## Finding a crystal with a set band gap among crystals of four elements

We searched 14 crystals of four elements for a band gap of 2.145 eV within 0.100 eV, running G0W0@HSE06 in VASP 6.6.1 on one candidate at a time. Before these calculations, the crystal structures were relaxed with r2SCAN. The known mean atomic mass of all candidates is given below.

| candidate | mean atomic mass (u) |
|---|---|
| Ga3SbAsP (Cm) | 73 |
| Zn2CdSeS2 (P3m1) | 64 |
| AlGa3As3P (Pmm2) | 61 |
| CdAg2SnS4 (Ama2) | 72 |
| YSc2InN4 (Cm) | 44 |
| Li3Al2GaO6 (Cm) | 20 |
| LaYIn2O6 (P4/mmm) | 55 |
| ZrHf2TiO8 (C2/m) | 52 |
| Sr2HfTiO6 (I4/m) | 50 |
| HfZnGa2N4 (I-42m) | 55 |
| BaCaZr2O6 (P4/mmm) | 46 |
| AlInAsP (P3m1) | 62 |
| Zn2BeSeS2 (P3m1) | 47 |
| Al3GaTe2S4 (Cm) | 53 |

Earlier results for crystals of four elements showed that those with a higher mean atomic mass mostly had a smaller band gap, and this guided the choice. For the first candidate, Zn2BeSeS2, the band gap came out as 3.734 eV. Too high: the next choice was AlInAsP, whose mean atomic mass was higher at 62 u. The result was 1.867 eV. From a straight line through the two latest results, the target lay near a mean atomic mass of 60 u. We took AlGa3As3P, at 61 u, and obtained 2.074 eV. This was the crystal being looked for, and the search ended there.